The aim here is to find which of 11 crystals that contain cadmium has a formation energy of -0.60 eV/atom within 0.08 eV/atom, calculating the formation energy with r2SCAN in the unnamed code for one candidate at a time.

Known from earlier work, the volume per atom of each candidate appears in the table below.

```
candidate             volume per atom (Å³)
CdCu2SiSeS3 (Cm)                     19.86
CdSiAsP (I2_12_12_1)                 22.54
MgCd3S4 (I-42m)                      24.66
Zn3CdTe2Se2 (P3m1)                   27.14
Mg5CdS6 (C2/m)                       18.12
MgCdS2 (P3m1)                        24.04
Mg2CdHg3S6 (Cm)                      24.75
Zn2Cd3Sn3O8 (C2)                     14.99
CdPbP2 (I-42d)                       27.07
HfCd2SnO6 (R3)                       12.56
CaCdSi2O6 (C2/c)                     12.20
```

Since earlier results for crystals that contain cadmium mostly pair a larger volume per atom with a higher formation energy, candidates were chosen with this in mind. The first candidate is MgCd3S4, whose formation energy comes out as -1.04 eV/atom. Since the result lies below the target, the next candidate has a larger volume per atom. It is Zn3CdTe2Se2, at 27.14 Å³, and it gives -0.63 eV/atom. This is the crystal that was sought, and the search ends here.